Using GPAW with r2SCAN, several runs were made to find the pressure at which Ti3Al2Mo3C4 (P-3m1) has a lattice parameter a of 3.0242 Å, allowing a difference of 0.0030 Å. Calculations can only be carried out at the following settings: 0, 4, 8 and 12 GPa.

The value at 0 GPa, the first setting tried, is 3.0594 Å. At this stage the value is too high. Since pressure usually shortens the lattice parameters, the search moved to 4 GPa, and the calculation there gave 3.0407 Å. From the last two runs, a straight line would reach the target near 7.5 GPa. Since the nearest available setting is 8 GPa, the next run uses it and gives 3.0233 Å. This result is close enough to the target of 3.0242 Å, and the search stops after three runs.

The table below lists all the runs described above, in the order in which they were made.

| pressure (GPa) | a (Å) |
|---|---|
| 0 | 3.0594 |
| 4 | 3.0407 |
| 8 | 3.0233 |